Among 10 crystals that contain zinc, we look for one with a band gap of 1.51 eV, within 0.10 eV, calculating the band gap with HSE06 in VASP for one candidate at a time. The geometries used throughout were relaxed beforehand with PBEsol, a different method from the one used for the properties.

We start from the mean atomic mass, known in advance for all candidates:

| candidate | mean atomic mass (u) |
|---|---|
| Zn2TeSe (P3m1) | 84 |
| MgZnSn2O6 (R3) | 42 |
| LiZnPTe4 (I-4) | 88 |
| ZnCu2GeTe4 (I-4) | 97 |
| ZnPb2SeS2 (I-4m2) | 104 |
| MgZn3Ge2O8 (R-3m) | 35 |
| Zn2NCl (P3m1) | 45 |
| BaZnO2 (P3_121) | 59 |
| ZnCdW2O8 (P2) | 56 |
| ZnCdO2 (Cmmm) | 52 |

We are guided by earlier results for crystals that contain zinc, in which a higher mean atomic mass mostly came with a smaller band gap. Calculating BaZnO2 first, we find a band gap of 3.98 eV. The result exceeds the target, which points to a higher mean atomic mass. We therefore take ZnCu2GeTe4 (97 u) and obtain 0.49 eV. The value lies below the target, so we move to Zn2TeSe, whose lower mean atomic mass of 84 u should help. It gives 1.51 eV. That result lies within the tolerance, which makes this crystal the one sought. The search took three runs in total.